Using PBEsol in VASP, we search for the biaxial strain in the (0001) plane at which the volume per atom of ZrHfC2 (R-3m) comes to 12.298 Å³, allowing a deviation of 0.010 Å³. We can run the calculation only at -1.5, -1, -0.5 and 0 %.

The first run, at 0 %, gives 12.473 Å³. The value so far is too high. Since stretching a crystal usually gives it more volume, the next run moves to −1 %, which gives 12.296 Å³. Here the result reaches the target of 12.298 Å³ within the tolerance, and the search ends.